### Control of lattice parameter a in InTlSeS (P4/mmm) by pressure

This section searches for the pressure that gives InTlSeS (P4/mmm) a lattice parameter a of 4.081 Å, with a tolerance of 0.003 Å. All runs use PET-OMAD-S, as implemented in UPET. The available settings are limited to 0, 0.5, 1 and 2 GPa.

The first run, at 0 GPa, gives 4.100 Å. So far the value is too high. The next setting, 1 GPa, is chosen on the side indicated by the fact that pressure usually shortens the lattice parameters, and it gives 4.073 Å. A linear estimate from the last two runs places the target near 0.70 GPa. The closest setting that can be run is 0.5 GPa, and it gives 4.086 Å. The results for 0.5 GPa and 1 GPa, two neighbouring settings, lie on either side of 4.081 Å and both miss the tolerance. The best available setting is 0.5 GPa, giving 4.086 Å. By linear interpolation, the target corresponds to approximately 0.69 GPa.